Which share of Te replaced by Se gives CdTe (wurtzite) a mean nearest-neighbour distance of 2.670 Å, to within 0.009 Å? Calculations with bond-order in LAMMPS are used to find out. Consider only 0, 25, 50, 75 and 100 %, since runs at any other setting are not possible here.

A first calculation at 75 % gives 2.643 Å. The value is below the target, and a single point gives no direction. We therefore try 25 %, which gives 2.694 Å. A linear estimate based on the last two runs gives about 49 %. At 50 %, the nearest available setting, the result is 2.665 Å. The result is within the tolerance of the target value, so no further run is needed. The search took three runs.